We look for the biaxial strain in the (0001) plane that brings the maximum atomic spin moment of NbVSe4 (P-6m2) to 0.704 μB within 0.009 μB, using LDA in VASP. Before these calculations, PBE+D3(BJ) relaxes the crystal structures. Only -1.6, -0.8, 0, +0.8 and +1.6 % are available as settings for the runs.

A first run at 0 % returns 0.727 μB. Since the value is too high and the direction unknown, we add a run at +1.6 %. It returns 0.775 μB. The last two runs, joined by a straight line, reach the target near -0.77 %. The run at -0.8 %, the nearest setting, returns 0.684 μB. We find no setting that satisfies the tolerance. The target 0.704 μB falls between the results of the adjacent settings -0.8 % and 0 %. The nearer one is -0.8 %, at 0.684 μB, and a straight line through both results crosses the target at about -0.43 %.